### Search over share of S replaced by Se for a chosen density in Cu2ZnSnS4 (I-4)

At which share of S replaced by Se does the density of Cu2ZnSnS4 (I-4) come to 5.537 g/cm³, within 0.050 g/cm³? Calculations with PBEsol in GPAW are used to answer this. Calculations are available only at the following settings: 0, 25, 50, 75 and 100 %.

Starting at 50 %, the result is 5.260 g/cm³. Too low so far. To find out which way to move, a second run is made at 100 %, and it yields 5.727 g/cm³. On a straight line through the two latest runs, the target falls at about 80 %. At 75 %, the nearest setting, the value is 5.506 g/cm³. The result agrees with the target of 5.537 g/cm³ within the tolerance, so the search stops here.